I want to know at which strain along [0001] under uniaxial stress the volume per atom of GaAlN2 (R-3m) reaches 8.96 Å³, within 0.01 Å³. I answer this with PBEsol calculations in VASP. The available runs cover -0.8, 0, +0.8 and +1.6 % and nothing in between.

I start at 0 % and get 8.85 Å³.

With the value too low, I used what is known from physics: stretching a crystal usually gives it more volume. That pointed me to +0.8 %, and the run gave 8.91 Å³.

The linear estimate from the last two points is +1.47 %. I take +1.6 % as the nearest available setting. It gives 8.96 Å³.

That is close enough, so no further runs were needed.